Finding the pressure at which Ti3NiSi4 (Pm) has the lattice parameter b we want

The goal is a lattice parameter b of 3.8289 Å for Ti3NiSi4 (Pm), within 0.0020 Å. We look for the pressure that gives it. The runs use PET-OMat-S in UPET. There are runs at 0, 2.5, 5 and 7.5 GPa. Those are the only settings we can use.

The first run is at 0 GPa. It gives 3.8166 Å.

At the extreme setting used first, the computed value is too low. The remaining settings lie on a single side, and 5 GPa is taken next. It gives 3.8497 Å.

The last two runs define a straight line. That line reaches the target around 1.9 GPa. So we go to 2.5 GPa, which gives 3.8290 Å.

This is close enough to 3.8289 Å. We are done, after three runs.